### Selection among tin vacancies by defect formation energy

Which of 14 tin vacancies has a defect formation energy of 10.471 eV, within 0.400 eV? The defect formation energy is calculated with PBEsol in Quantum ESPRESSO, one candidate at a time. Values of outward shift of the neighbours, known from earlier calculations, are as follows for each candidate.

| candidate | crystal structure | defect | mean outward shift of neighbours (Å) |
|---|---|---|---|
| Si3Ge4Sn | R3m | Sn vacancy, cell of 31 atoms | -0.47 |
| Ge3Sn3N8 | Pm | Sn vacancy (site 1 of 3), cell of 27 atoms | 0.05 |
| SnAs | rock salt | Sn vacancy, cell of 31 atoms | 0.05 |
| TaSnS2 | P6_3/mmc | Sn vacancy, cell of 31 atoms | -0.05 |
| Ge3Sn | Cm | Sn vacancy (next to 1 Ge and 3 Sn), cell of 23 atoms | -0.50 |
| SnPbO3 | cubic perovskite | Sn vacancy, cell of 39 atoms | 0.03 |
| Sn | I4/mmm | Sn vacancy, cell of 31 atoms | -0.03 |
| Ge2Sn3 | R3m | Sn vacancy (site 2 of 6), cell of 29 atoms | -0.63 |
| MgZnSn2O6 | R3 | Sn vacancy (site 1 of 2), cell of 39 atoms | 0.20 |
| BaSnO3 | cubic perovskite | Sn vacancy, cell of 39 atoms | 0.09 |
| TiSn3S8 | R-3m | Sn vacancy, cell of 23 atoms | -0.17 |
| Zr3Sn | Pm-3n | Sn vacancy, cell of 31 atoms | 0.00 |
| GeSn3O8 | Immm | Sn vacancy (site 1 of 2), cell of 23 atoms | 0.04 |
| SiSnC2 | P-4m2 | Sn vacancy, cell of 31 atoms | 0.02 |

For tin vacancies, earlier results indicate that a larger outward shift of the neighbours mostly goes with a higher defect formation energy. The search uses this relation.

For the Sn vacancy in SnAs, chosen first, the result is 1.343 eV.

The result is below the target. The next candidate should have a larger outward shift of the neighbours, and the Sn vacancy in MgZnSn2O6 (outward shift of the neighbours 0.20 Å) gives 10.219 eV.

Its result lies within the tolerance, so this is the crystal that was looked for.